A target longitudinal speed of sound among crystals of two elements

Among 11 crystals of two elements, which reaches a longitudinal speed of sound of 6.015 km/s to within 0.200 km/s? Calculations with MACE 0.3.16 at the MACE-MPA-0 level, one crystal at a time, decide it. Each candidate's volume per atom, from earlier calculations:

| candidate | volume per atom (Å³) |
|---|---|
| V7Pt (Im-3m) | 13.57 |
| MgSe (zinc blende) | 27.09 |
| Li2O (antifluorite) | 8.45 |
| GaPt3 (Cu3Au type) | 15.33 |
| SiGe11 (P3m1) | 23.09 |
| YRh (CsCl type) | 20.35 |
| TiO2 (Pbca) | 11.07 |
| SrO (zinc blende) | 22.71 |
| WO3 (P4/nmm) | 14.46 |
| NbNi4 (I4/m) | 12.21 |
| SnC7 (P-43m) | 7.69 |

The choice is guided by earlier results for crystals of two elements: where the volume per atom is larger, the longitudinal speed of sound is mostly lower. We start with TiO2, which gives 8.439 km/s. Since the value is too high, we pick YRh with its larger volume per atom (20.35 Å³) and obtain 4.525 km/s. A straight line through the last two results puts the target at a volume per atom of about 16.82 Å³. Closest among those left is GaPt3 (15.33 Å³), which gives 4.094 km/s. GaPt3 took the value further from the target despite its volume per atom, so the rule of thumb has limits here. We continue. Since the value is too low, we pick V7Pt with its smaller volume per atom (13.57 Å³) and obtain 5.878 km/s. That matches 6.015 km/s within tolerance, and this crystal is the one looked for, found after four runs.